A density of 4.0 g/cm³, within 0.2 g/cm³, is sought among 15 crystals that contain copper, calculating the candidates one by one with PET-OMat-S in UPET 0.3.1.

Each candidate's mean atomic mass, known beforehand, is given below.

```
candidate,structure,mean atomic mass (u)
FeCuPt2,P4/mmm,127.39
K3Na3Cu6As4,Cm,54.20
NiCu3,Cmme,62.33
ZnCu2PbS4,Pmn2_1,65.99
Ga6CoCu,P-6m2,67.60
Cu2GeO4,I4_1/amd,37.67
CuAgPd2,Heusler,96.06
Mg2Cu2SnSb,P-4m2,69.36
MnInNiCu,P4/nmm,73.00
NbCu,WC type,78.23
AlCu2Ag,F-43m,65.49
Cu3AuSn4,C2/m,107.81
NiCuRh,Imm2,75.05
CoCuAuSn,P3m1,109.54
NaMgCuTe2,P-4m2,73.21
```

The choice is guided by earlier results for crystals that contain copper, in which the density is mostly higher where the mean atomic mass is higher.

For Mg2Cu2SnSb, the first candidate, the density comes out as 5.7 g/cm³. Too high. Moving to a lower mean atomic mass, the next candidate is K3Na3Cu6As4 (54.20 u), which gives 3.9 g/cm³. This crystal is therefore the one sought, found after two runs.